# Using biaxial strain in the (001) plane to steer AlGaBiAs (I2_12_12_1) toward a chosen in-plane stress

This search concerns AlGaBiAs (I2_12_12_1): which biaxial strain in the (001) plane gives an in-plane stress of -1.18 GPa, within 0.20 GPa? Each run is a PBEsol calculation in VASP. Only the settings -2, -1, +1 and +2 % are available, so the search is limited to these values.

The first run, at +1 %, gives 0.78 GPa.
The current value is too high. From physics, more stretching needs more tensile stress. That points us to -2 %, and the run gives -1.71 GPa.
A linear estimate based on the last two runs gives -1.4 %. Next is -1 %, the closest available setting, with a result of -0.81 GPa.
The target of -1.18 GPa lies between the results for -2 % and -1 %, which are neighbouring settings, but neither result is within the tolerance. The closest is -1 %, with -0.81 GPa. A straight line between the two results reaches the target at about -1.4 %.